We want the minimum direct gap of MoSeS (P-6m2) at 1.12 eV, within 0.02 eV, and need the biaxial strain in the (0001) plane that gets us there. Method: PW91, program: ABINIT 10.8.3. The crystal structures were relaxed beforehand with PBE+D3(BJ). The available settings are limited to -2.4, -1.6, -0.8 and 0 %, and the answer must be sought among these.

Run 1 at 0 % gives 0.90 eV. Since the first run already used an extreme setting and its value was too low, the search can only move one way. -1.6 % is next and gives 1.11 eV. -1.6 % does it, with 1.11 eV. That is two runs in total.